**ScGaN2 (R-3m): setting the lattice parameter a by changing the share of Ga replaced by Al**

This search looks for the share of Ga replaced by Al at which the lattice parameter a of ScGaN2 (R-3m) comes to 3.09 Å, within 0.01 Å. Each run uses PBE in VASP. Only the values 0, 33.3, 66.7 and 100 % can be sampled in the calculations.

The starting point is 0 %. It gives 3.14 Å.

Run one used the outermost setting, and the value came out too high. The remaining settings are all on one side. The search moved to 33.3 %. This run gave 3.11 Å.

A linear estimate from the last two runs puts the target near 55 %. The closest setting is 66.7 %. It gives 3.09 Å.

This value is close enough to the target. The search is complete after three runs.